## Finding a suitable density among crystals with the fluorite structure that contain silicon

In this example we search 11 crystals with the fluorite structure that contain silicon for one with a density of 4.82 g/cm³, within 0.20 g/cm³. Each candidate's density is calculated in turn with PBEsol in VASP. The table below lists the mean atomic mass of each candidate, which is already known.

```
candidate  mean atomic mass (u)
MoSi2                     50.71
WSi2                      80.00
SiGe2                     57.78
CoSi2                     38.37
CaSi2                     32.08
TiSi2                     34.68
CrSi2                     36.06
SiO2                      20.03
NiSi2                     38.29
HfSi2                     78.22
IrSi2                     82.80
```

In earlier results for crystals with the fluorite structure that contain silicon, the mean atomic mass and the density mostly rise together, with a higher mean atomic mass going with a higher density. This tells us which candidate to pick.

First, TiSi2: the calculation gives 3.41 g/cm³.

We are below the target, so we go to MoSi2, whose mean atomic mass is higher at 50.71 u. This gives 5.17 g/cm³.

Since the value is too high, we look for a lower mean atomic mass. CoSi2 has 38.37 u, and its result is 5.10 g/cm³.

We are above the target, so we go to CrSi2, whose mean atomic mass is lower at 36.06 u. This gives 4.10 g/cm³.

Since the value is too low, we look for a higher mean atomic mass. NiSi2 has 38.29 u, and its result is 4.87 g/cm³.

That falls within the tolerance, so the search among the crystals is complete.